Which of 13 crystals of two elements has a minimum direct gap of 1.94 eV, within 0.20 eV? To answer this, the minimum direct gap is calculated for one candidate at a time with revTPSS in VASP. The structures used had previously been relaxed with PBE.

The search is guided by the mean atomic mass, known for all candidates and given below.

```json
[
  {"candidate": "Au2O3 (Fdd2)", "mean atomic mass (u)": 88.39},
  {"candidate": "SiC (zinc blende)", "mean atomic mass (u)": 20.05},
  {"candidate": "ZrO2 (Pca2_1)", "mean atomic mass (u)": 41.07},
  {"candidate": "SiO2 (rutile)", "mean atomic mass (u)": 20.03},
  {"candidate": "Ta2O5 (Pbam)", "mean atomic mass (u)": 63.13},
  {"candidate": "Si5Ge (P3m1)", "mean atomic mass (u)": 35.51},
  {"candidate": "SiC (wurtzite)", "mean atomic mass (u)": 20.05},
  {"candidate": "HfO2 (Pca2_1)", "mean atomic mass (u)": 70.16},
  {"candidate": "Si7Sn (Pmm2)", "mean atomic mass (u)": 39.41},
  {"candidate": "SiO2 (Ima2)", "mean atomic mass (u)": 20.03},
  {"candidate": "MgO (Pm-3n)", "mean atomic mass (u)": 20.15},
  {"candidate": "ZrS2 (I4_1/amd)", "mean atomic mass (u)": 51.78},
  {"candidate": "SiSn (zinc blende)", "mean atomic mass (u)": 73.40}
]
```

Previous work on crystals of two elements shows that a higher mean atomic mass usually goes with a smaller minimum direct gap. Within crystals of two elements, this serves as a guide when choosing which candidate to calculate.

The first calculation, for Si7Sn, yields 0.38 eV.

This is too low, so the next candidate has a lower mean atomic mass: SiO2 (rutile), with 20.03 u. It gives 5.05 eV.

A straight line through the last two results puts the target at a mean atomic mass of about 32.94 u. Of the candidates left, Si5Ge comes closest (35.51 u), and it gives 1.42 eV.

The value is too low. A crystal with a lower mean atomic mass is taken next, MgO (20.15 u), and gives 3.04 eV.

Summary of the unsuccessful search: according to the rule used and the results to date, the required mean atomic mass lies between 20.15 u and 35.51 u. No candidate left untried falls in that range. Closest value: 1.42 eV, obtained for Si5Ge.